The minimum direct gap of PbZrO3 (P4mm) should reach 2.400 eV, within 0.020 eV. The biaxial strain in the (001) plane needed for this is found by PBEsol calculations in GPAW 26.7.0. The available settings are limited to -2, -1, 0, +1 and +2 %.

Starting at 0 %, the result is 2.547 eV. Since the value is too high and one point gives no direction, +2 % is tried next, giving 2.402 eV. The result meets the target of 2.400 eV within tolerance, so the search stops here, after two runs.